**Control of the lattice parameter b of In2BAs3 (Imm2) by share of As replaced by P**

PET-OMAD-S calculations with UPET 0.3.1 locate the share of As replaced by P giving In2BAs3 (Imm2) a lattice parameter b of 11.6237 Å (tolerance 0.0200 Å). Calculations are available only at 0, 16.7, 50, 83.3 and 100 %.

The run at 83.3 % returns 11.4823 Å.

Too low, but the trend is not yet known. A second run at 50 % yields 11.6137 Å.

This is within tolerance, and the search ends.